Screening of crystals that contain aluminium for a target minimum direct gap

Which of 15 crystals that contain aluminium has a minimum direct gap of 4.3 eV, within 0.2 eV? Candidates are calculated one after another with PBEsol+D3(BJ), run in SIESTA 5.4.2. Earlier calculations give the following values of mean nearest-neighbour distance for the candidates.

```
candidate     structure  mean nearest-neighbour distance (Å)
AlAs           wurtzite                               2.4497
AlIn4Sb5           Imm2                               2.7416
Al3Ga2Sb5         I-4m2                               2.6448
Al2SbAs             R3m                               2.5071
Al2O3              C2/m                               1.7877
GaAlSb2           P-4m2                               2.6427
AlHgAsSe            R3m                               2.4614
Al2GaN3           I-4m2                               1.8970
AlSb        zinc blende                               2.6526
LuAl3O6              R3                               1.8969
HgAl2Se4            I-4                               2.4330
AlGa2SbAs2        I-4m2                               2.4927
AlN            wurtzite                               1.8847
Al3InO6              R3                               1.8945
Al2BP3             Imm2                               2.1110
```

The choice was guided by earlier results for crystals that contain aluminium: where the mean nearest-neighbour distance is larger, the minimum direct gap is mostly smaller.

AlAs is calculated first. Its minimum direct gap comes out as 1.9 eV.

Since the last value falls short of the target, a candidate with a smaller mean nearest-neighbour distance is chosen. Al2GaN3 (1.8970 Å) gives 3.4 eV.

Too low. Next comes Al2O3, whose mean nearest-neighbour distance is smaller (1.7877 Å). Result: 4.9 eV.

From a straight line through the two latest results, a mean nearest-neighbour distance of about 1.8314 Å is expected to meet the target. AlN, with 1.8847 Å, is nearest among the remaining ones. Result: 4.3 eV.

This crystal is the one sought, and the search ends.